# Screening of crystals that contain magnesium by band gap

A search was made among 17 crystals that contain magnesium for a band gap of 2.78 eV, within 0.10 eV, with each candidate calculated in turn using HSEsol in VASP 6.6.1. Structural relaxation had been carried out separately, with PBE, prior to these calculations. The table below gives the known mean atomic mass of each candidate.

| candidate | structure | mean atomic mass (u) |
|---|---|---|
| Mg3CdO4 | Pm-3m | 31 |
| MgGeO3 | C2/c | 29 |
| MgH4Cl2O2 | C2/m | 15 |
| Mg6Te5Se | P3m1 | 72 |
| Mg4ZrN4 | P-43m | 27 |
| MgZn5Cd2Se8 | P3m1 | 75 |
| LiMgP | P-62m | 21 |
| MgHgTeSe | Pmm2 | 108 |
| MgSnO2 | P4/nmm | 44 |
| MgAuP | P-62m | 84 |
| Mg4Te3Se | P3m1 | 70 |
| MgTi2CoO6 | R3 | 27 |
| Mg2SeS | P3m1 | 40 |
| Mg4TiN4 | P-43m | 22 |
| MgSnN2 | R3m | 43 |
| MgCuP | Pnma | 40 |
| MgMn2Te3 | P-3m1 | 86 |

For crystals that contain magnesium, previous results indicated that the mean atomic mass and the band gap mostly moved in opposite directions, those with a higher mean atomic mass having a smaller band gap. This informed the selection.

Starting with MgH4Cl2O2, the calculation gave 6.70 eV. Being too high, the result led to the choice of MgAuP, a crystal with a higher mean atomic mass of 84 u, which yielded 0.00 eV. A linear estimate based on the last two results gave a mean atomic mass of about 55 u. The candidate MgSnO2, with 44 u, was closest and resulted in 2.85 eV. The target was met by MgSnO2, with a value of 2.85 eV, after three runs.